## Biaxial strain in the (001) plane needed for a given density in HfSnS4 (Cmmm)

We search for the biaxial strain in the (001) plane that brings the density of HfSnS4 (Cmmm) to 5.328 g/cm³. The tolerance is 0.007 g/cm³. All runs use PBEsol in VASP 6.6.1. Calculations can be done for -2.4, -1.6, -0.8 and 0 % and for no other setting.

A run at -2.4 % comes first. It gives 5.375 g/cm³.
The current value is too high. The next setting follows from physics, because stretching a crystal usually lowers its density. We choose -1.6 %. It yields 5.330 g/cm³.
This falls within the tolerance of the target value, 5.328 g/cm³. The search ends after two runs.